### Finding the share of Cl replaced by S at which CaCl2 (Pnnm) reaches a target maximum gap near the Fermi level

To locate the share of Cl replaced by S at which CaCl2 (Pnnm) attains a maximum gap near the Fermi level of 3.93 eV within 0.10 eV, we performed HSE06@PBE calculations in GPAW at several settings. Before these calculations, the crystal structures had been relaxed with PBEsol. Only the settings 0, 6.25, 12.5 and 25 % are admissible in the runs, which means that the search proceeds over these values alone.

At 0 %, the starting point of the search, the result is 7.22 eV.

With the first run placed at the outermost setting and its result above the target, every remaining candidate lies on one side. The next step is 12.5 %, and it gives 3.62 eV.

The target lies between the results at 0 % and 12.5 %, so the next run is made at 6.25 %, between these two settings. It gives 3.87 eV.

The target of 3.93 eV is thus met within the tolerance, which concludes the search.

If the runs are interpolated, the setting at which the value is exactly 3.93 eV comes to about 6.14 %.